This search looks for the pressure at which In2SeS (R3m) reaches a density of 5.645 g/cm³, within 0.040 g/cm³. I ran the calculations with PBE+D3(BJ) in VASP. I can only run calculations at the following settings: 0, 2, 4 and 6 GPa.

Starting point: 0 GPa, result 5.094 g/cm³.

The last value was too low. Because pressure raises the density, I chose 4 GPa for the next run, and it gave 5.630 g/cm³. The result lies within the tolerance of the target, so no further runs are needed.